Runs with PBEsol in VASP determine at which biaxial strain in its plane the minimum direct gap of WS2 (single layer) comes to 1.720 eV, within 0.020 eV. The available settings are limited to 0, +0.75, +1.5 and +3 %.

First run at 0 %: 1.942 eV. The result of the first run, made at an end of the range, is too high. Only settings on one side are left, and +0.75 % comes next, giving 1.835 eV. A straight line through the last two runs reaches the target at about +1.56 %. The nearest available setting, +1.5 %, gives 1.734 eV. That is close enough to the target, so the search stops here.